Calculations with r2SCAN, performed in the unnamed plane-wave code, are used to determine the share of C replaced by B at which K2CO3 (C2/c) attains a maximum gap near the Fermi level of 4.230 eV, within 0.003 eV. The setting can take only the values 0, 8.33, 12.5 and 25 %, and no others are available for calculation.

The first run, at 12.5 %, gives 4.224 eV.

The value lies below the target. To establish the direction, a second run is made at 8.33 %, with the result 4.232 eV. This result lies within the tolerance, and the search ended.